Searching crystals of space group C2/m for a given maximum zone-centre phonon frequency without LO shift

The question is which of 11 crystals of space group C2/m reaches a maximum zone-centre phonon frequency without LO shift of 524 cm⁻¹, give or take 20 cm⁻¹. Each candidate gets its own MACE-MPA-0 calculation in MACE 0.3.16.

We start from the mean atomic mass of each candidate, which is already known:

```
candidate	mean atomic mass (u)
CoNi2Pd	70.7
Al3InO6	29.2
Sr2ZrSnO6	48.1
Zr3Hf2O10	52.7
Ta6WSi7	104.7
MgMoPb2O6	63.1
Cr3W4	127.3
Zr2Hf3TiN6	70.8
Co2NiPtSi8	49.7
TiMo2SnS8	51.2
Li2AlGaO4	21.8
```

Here's a helpful pattern: among crystals of space group C2/m, the mean atomic mass and the maximum zone-centre phonon frequency without LO shift tend to move in opposite directions. A higher mean atomic mass mostly means a lower maximum zone-centre phonon frequency without LO shift.

We start with Sr2ZrSnO6, and its maximum zone-centre phonon frequency without LO shift comes out at 716 cm⁻¹.

Since the result is above the target, we pick Zr2Hf3TiN6 with its higher mean atomic mass of 70.8 u. That gives 515 cm⁻¹.

That matches the target of 524 cm⁻¹ within the tolerance, so this crystal is the one we wanted.